Data for crystals that contain cerium: locating a given band gap

Among 9 crystals that contain cerium, one with a band gap of 1.47 eV is wanted, to within 0.08 eV. The band gap is obtained for each candidate in turn with HSE06, using the unnamed plane-wave code. Before these calculations, the crystal structures were relaxed with PBEsol.

The mean atomic mass of each candidate is already known and is listed below.

| candidate | structure | mean atomic mass (u) |
|---|---|---|
| CeTeO | half-Heusler | 94.57 |
| CeSeO | half-Heusler | 78.36 |
| Ce3HfO8 | P4/mmm | 60.57 |
| CeGdCuO4 | Cmcm | 60.70 |
| Ce3ZrO8 | C2/c | 53.30 |
| CeSO | half-Heusler | 62.73 |
| Ce3ZrO8 | P4/mmm | 53.30 |
| Na2CeYSe4 | C2/m | 73.86 |
| Ce3ZrO8 | C2/m | 53.30 |

Previous work on crystals that contain cerium shows that a higher mean atomic mass usually goes with a smaller band gap. Within crystals that contain cerium, this serves as a guide when choosing which candidate to calculate.

For CeSO, the first candidate, the band gap comes out at 2.29 eV.

The result is above the target, which points to a crystal with a higher mean atomic mass. Na2CeYSe4, whose mean atomic mass is 73.86 u, gives 2.73 eV.

This goes against the rule of thumb: Na2CeYSe4 lies further from the target, showing that mean atomic mass is not the whole story. The search goes on. Since the result exceeds the target, CeTeO is chosen next for its higher mean atomic mass of 94.57 u. Its value is 1.49 eV.

This crystal matches the target within the tolerance and is the one sought.